The pressure at which Rh (fcc) reaches a chosen shear modulus

The task is to find the pressure at which Rh (fcc) has a shear modulus of 204.0 GPa, to within 2.0 GPa. The shear modulus is calculated with PET-OMAD-S in UPET 0.3.1. Runs are possible at 0, 5, 10, 15 and 20 GPa and at no other setting.

We start at 0 GPa. The result is 177.8 GPa.

Next comes 10 GPa, which gives 203.9 GPa. It is chosen because the first run, made at the extreme setting, gave a value that was too low, so only settings on the opposite side are left to try. That result is close enough to 204.0 GPa, and the search stops after two runs.